The aim was to find the biaxial strain in the (0001) plane at which the volume per atom of Zr3Ti2Pb5O15 (R3m) reached 13.92 Å³, within 0.05 Å³. This was answered with MACE-MPA-0 calculations in MACE. The set of settings was fixed in advance at -2.4, -1.2, 0, +1.2 and +2.4 %, so runs could be made at these values only.

The run at +1.2 % came first and gave 14.62 Å³. Because stretching a crystal usually gives it more volume and the value so far was too high, the setting −1.2 % was tried next. It gave 14.17 Å³. A linear estimate from the last two runs put the target at about −2.5 %. The run was made at −2.4 %, the nearest available, and gave 13.95 Å³. This was within the tolerance, and the search ended after three runs.